Which of the 11 crystals of three elements has a Young's modulus of 104.5 GPa, give or take 10.0 GPa? I checked one candidate at a time with PET-MAD-S 1.6 calculations in UPET 0.3.1. From calculations done before, the volume per atom of each candidate is as follows:

```
candidate        volume per atom (Å³)
Ta5VC6 (P-3m1)                   10.7
ZrTiSi2 (Cmmm)                   16.3
TiWO5 (Cc)                       11.4
NbSi4C5 (R3m)                    11.1
Na2BrF (P4/mmm)                  20.5
V2SiC (R-3m)                     11.4
K2AgBr3 (P-3m1)                  31.3
Al3In2As5 (C2)                   24.9
TiTaW6 (Pmmm)                    16.2
TiVGe4 (F222)                    15.0
In2CS (R3m)                      20.9
```

Among crystals of three elements, a larger volume per atom has mostly gone with a lower Young's modulus in earlier results. That steered which candidate I picked next. TiTaW6 came first and gave 252.9 GPa. The value was above the target. Going to a larger volume per atom meant Al3In2As5, at 24.9 Å³, which gave 85.5 GPa. Too low, so I picked In2CS, whose volume per atom of 20.9 Å³ is smaller. Its result was 82.8 GPa. The result for In2CS moved away from the target, against the rule of thumb, so the volume per atom is clearly not all that counts. With the result too low, Na2BrF came next because of its smaller volume per atom (20.5 Å³). It gave 41.1 GPa. With Na2BrF, the value went the wrong way despite the rule of thumb. The volume per atom evidently isn't the whole story. To bring the value up, I chose ZrTiSi2, with a smaller volume per atom of 16.3 Å³, and it gave 108.9 GPa. This one fits, and the search ended after five runs.